### Finding the share of Pt replaced by Ir at which PdPtGe (Pm) reaches a set volume per atom

Sought is the share of Pt replaced by Ir that brings the volume per atom of PdPtGe (Pm) to 15.11 Å³, to within 0.01 Å³, as calculated with vdW-DF-C09 in SIESTA. The setting must be one of 0, 33.3, 66.7 and 100 %, as no other runs are possible.

The first run, at 100 %, gives 15.03 Å³. Result of the first run: too low, at an extreme setting. That leaves the settings on one side only. Next: 33.3 %, which gives 15.23 Å³. From the last two runs, a linear estimate gives about 73 %. Of the settings available, 66.7 % is nearest: 15.11 Å³. That result is close enough to the target of 15.11 Å³, and the search stops after three runs.

All runs described above are listed below in the order in which they were made.

| share replaced (%) | volume per atom (Å³) |
|---|---|
| 100 | 15.03 |
| 33.3 | 15.23 |
| 66.7 | 15.11 |